## Determination of the thickness of a film with (11-20) faces at which HgZnTe2 (R3m) attains a prescribed minimum direct gap

The question addressed here is which thickness of a film with (11-20) faces yields a minimum direct gap of 0.832 eV for HgZnTe2 (R3m), within 0.040 eV. It is answered by PBE calculations in the unnamed plane-wave code. Runs are possible at 4.5, 6.8, 9.1 and 11.3 Å only, and no other settings were considered.

The search is started at 4.5 Å, which yields 1.679 eV. Since the value at the extreme setting used first was too high, the search was continued on the only remaining side, with 9.1 Å. A value of 1.028 eV was obtained.

The target has not yet been reached in the direction taken, and the search is continued at 11.3 Å, where 0.815 eV is obtained. The target value, 0.832 eV, is thus reached within the tolerance, and the search was stopped.